**Screening crystals that contain potassium for a target density**

The search covers 12 crystals that contain potassium for a density of 1.5 g/cm³ ± 0.1 g/cm³. Each candidate is calculated separately with PBE in VASP 6.6.1.

Mean atomic mass is already known for each candidate:

\begin{tabular}{lr}
\hline
candidate & mean atomic mass (u) \\
\hline
K2As3 (P-3m1) & 60.59 \\
KSnS3 (P4/mmm) & 50.80 \\
K2AlRu4 (P4mm) & 72.78 \\
KI (Cmcm) & 83.00 \\
KH2Cl3 (P-6m2) & 24.58 \\
KH3 (Cu3Au type) & 10.53 \\
KC2 (I4/mmm) & 21.04 \\
K2NaBCl6 (P1) & 32.47 \\
KC (P6\_3/mmc) & 25.55 \\
KSbO3 (Fd-3m) & 41.77 \\
K3TaO3 (P4mm) & 49.46 \\
KCdCO3F (P-6m2) & 32.93 \\
\hline
\end{tabular}

Earlier results for crystals that contain potassium mostly pair a higher mean atomic mass with a higher density. The next candidate is chosen on that basis.

1. K2As3 is calculated first and gives 3.2 g/cm³.
2. To bring the value down, K2NaBCl6 (mean atomic mass 32.47 u, so lower) is tried: 1.9 g/cm³.
3. Linear estimate: mean atomic mass near 23.82 u. The nearest remaining candidate, KH2Cl3 at 24.58 u, gives 1.7 g/cm³.
4. The last two results, joined by a straight line, point to a mean atomic mass of about 16.69 u. Next is KC2 (21.04 u): 1.5 g/cm³.

That meets the target within the tolerance. This crystal is the one sought, and the search ends here.